At what biaxial strain in the (001) plane does the volume per atom of InSb (I-4m2) reach 27.7 Å³, within 0.1 Å³? To be settled by PBE+D3(BJ) calculations in VASP 6.6.1. Possible settings for the runs: -0.8, 0, +0.8 and +1.6 % only.

Starting at 0 % gives 27.0 Å³. +0.8 % next, because the value is too low and stretching a crystal usually gives it more volume. Result: 27.4 Å³. The last two runs, joined by a straight line, meet the target at roughly +1.40 %. Using +1.6 %, the nearest available, gives 27.7 Å³. Inside the tolerance, so search finished. Total: three runs.